Which of 12 crystals that contain silicon has a bulk modulus of 169.01 GPa, within 7.00 GPa? The bulk modulus is calculated with PBEsol in VASP, one candidate at a time.

The formation energy of each candidate is known from earlier calculations. The values are listed below.

```
candidate	formation energy (eV/atom)
Si3GeO8 (Immm)	-2.5460
Si5Sn (P2_1/m)	0.0741
Ru4Si3Ge (R3)	-0.5959
Si7GeSn2 (Imm2)	0.0964
SrHfRu4Si4 (C2/m)	-0.6737
SrSi2 (CdI2 type)	-0.4135
MgCu2SiSe2S2 (Fmm2)	-0.6290
ZnSiSbP (I2_12_12_1)	-0.0560
NiRu2Si2Ge (P4/mmm)	-0.4630
SnSiO4 (Pnc2)	-2.1673
Si4GeSn3 (P-43m)	0.1305
CdMoSiO6 (P312)	-2.0571
```

Earlier work on crystals that contain silicon shows a trend. A higher formation energy mostly comes with a lower bulk modulus. The next candidate is chosen with this in mind.

The search begins with Si5Sn, which gives a bulk modulus of 81.05 GPa. Since the result is too low, SrHfRu4Si4 comes next. Its formation energy of -0.6737 eV/atom is lower. The calculation gives 165.39 GPa. This is the crystal that was looked for. The search took two runs.